This search asks which of 8 films that contain yttrium reaches an ionisation energy of 5.0 eV, within 0.1 eV. We use HSE06@PBE in GPAW and calculate one candidate at a time. Keep in mind that a different method, PBE, was used to relax the crystal structures before these calculations were done. The table below lists the band gap for each candidate, taken from earlier calculations.

```
candidate       crystal structure                    film  band gap (eV)
Y2Si2O7(110)                 C2/m                   5.4 Å           5.36
YZnAsO(100)                P4/nmm                   4.0 Å           1.73
Y2HfO5(001)                  Cmcm                   5.4 Å           3.99
YAlGaN3(100)                 P2_1                   5.1 Å           2.54
Y2SO2(11-20)                P-3m1                   5.7 Å           3.23
YInB2N4(010)                   Cm                   7.2 Å           2.19
Y2O3(0001)                  P-3m1                   5.9 Å           5.51
KNaY2F8(11-20)                  –  8 Å, Na at the surface           8.53
```

To choose among the candidates, we relied on a trend seen in earlier results for films that contain yttrium: a larger band gap mostly goes with a higher ionisation energy. The first candidate is Y2O3(0001), and its ionisation energy comes out as 7.6 eV. That lies above the target, so we move to YInB2N4(010), which has a smaller band gap of 2.19 eV. The calculation gives 5.0 eV. This crystal fulfils the target of 5.0 eV. It is the one we were looking for, found after two runs.